Films with (11-20) faces: finding a match for a target ionisation energy

Out of 12 films with (11-20) faces, which one has an ionisation energy of 4.74 eV, within 0.06 eV? We calculate ionisation energy one candidate at a time with optB88-vdW in SIESTA. All structures had already been relaxed with PBEsol before these calculations. The table below collects the band gap of the candidates, as found in earlier calculations.

```
candidate         crystal structure                    film  band gap (eV)
AlBN2(11-20)                      –  9 Å, Al at the surface          2.756
AlBiO3(11-20)                   R3c                   8.0 Å          2.063
Al2InB3N6(11-20)                  –  9 Å, In at the surface          0.795
GaBP2(11-20)                   P3m1                   7.0 Å          1.004
MgZnPI(11-20)                  P3m1                   6.4 Å          1.742
GaInSbP(11-20)                  R3m                   8.4 Å          0.902
GeTe(11-20)                     R3m                  10.4 Å          0.582
InAgO2(11-20)                  R-3m                   9.9 Å          0.507
MgZnCdP2(11-20)                   –  8 Å, Cd at the surface          0.406
Sn2SeS(11-20)                  R-3m                   4.1 Å          1.268
BaNiF6(11-20)                     –  11 Å, F at the surface          1.055
Al2B3SbN6(11-20)                  –  9 Å, Sb at the surface          3.089
```

For films with (11-20) faces, a larger band gap has mostly gone with a higher ionisation energy in earlier results, so that's a useful guide here. First up is GaBP2(11-20): 5.21 eV. Since the result is above the target, we pick GeTe(11-20) with its smaller band gap of 0.582 eV. That gives 4.75 eV. That matches the target of 4.74 eV within the tolerance, so this crystal is the one we wanted.